Which of 10 crystals of space group Cm has a minimum direct gap of 2.541 eV, within 0.100 eV? I calculated the minimum direct gap with PBEsol in VASP 6.6.1, one candidate at a time. For each candidate, the volume per atom is already known from earlier calculations. I collect these values in the following table.

\begin{tabular}{lr}
\hline
candidate & volume per atom (Å³) \\
\hline
Sc3SbTe5Se & 28.7 \\
Al2GaBN4 & 9.5 \\
Sc2GaIn2N5 & 11.4 \\
ZnCd6S7 & 23.9 \\
Na2HgSnSe3S & 26.7 \\
SnSeS & 24.8 \\
Y2ZrSiO7 & 14.5 \\
Mg5SeS4 & 23.2 \\
Al5GaAs6 & 22.9 \\
Cd4Se3S & 27.4 \\
\hline
\end{tabular}

For crystals of space group Cm, earlier results indicate that a larger volume per atom mostly goes with a smaller value of minimum direct gap, and I chose the candidates with this in mind.

The first candidate is Mg5SeS4, and its minimum direct gap comes out as 2.898 eV. That is too high, so I turned next to a crystal with a larger volume per atom: SnSeS, whose volume per atom is 24.8 Å³. It gives 0.379 eV. That is too low, so I turned next to a crystal with a smaller volume per atom: ZnCd6S7, whose volume per atom is 23.9 Å³. It gives 1.086 eV. After three runs, the search ends without a match. From the results so far and the rule that guided the search, I expected the wanted crystal to have a volume per atom between 23.2 Å³ and 23.9 Å³, but none of the untried candidates falls in that range. The closest result was that of Mg5SeS4, at 2.898 eV.